At which biaxial strain in the (0001) plane does the mean nearest-neighbour distance of TaMoSeS3 (P3m1) attain 2.4631 Å, within a tolerance of 0.0006 Å? This question is addressed by r2SCAN+D3(BJ) calculations in VASP 6.6.1. The available runs are restricted to settings of -0.5, 0, +0.5 and +1 %.

An initial calculation at 0 % yields 2.4549 Å. The current value is too low. As stretching a crystal usually moves its atoms apart, the appropriate next setting is +0.5 %, for which the calculation returned 2.4590 Å.

A linear estimate based on the last two runs places the target near +1.00 %. The closest available setting is +1 %, which yields 2.4630 Å. The value thus meets the target of 2.4631 Å within the stated tolerance, and the search ends here after three runs.